Rh (fcc): setting the Poisson's ratio by pressure

Target: a Poisson's ratio of 0.2706 ± 0.0009 for Rh (fcc), by adjusting the pressure. Calculations: PBEsol, VASP. Only the settings 0, 5, 10, 15 and 20 GPa are available for runs.

We start at 10 GPa and obtain 0.2633. This falls short of the target. A run at 15 GPa is needed to see which way to go, and it yields 0.2673.

From a linear estimate the target lies at about 19.1 GPa. Running at the nearest setting, 20 GPa, yields 0.2709. That is close enough to the target of 0.2706, and no further runs are needed.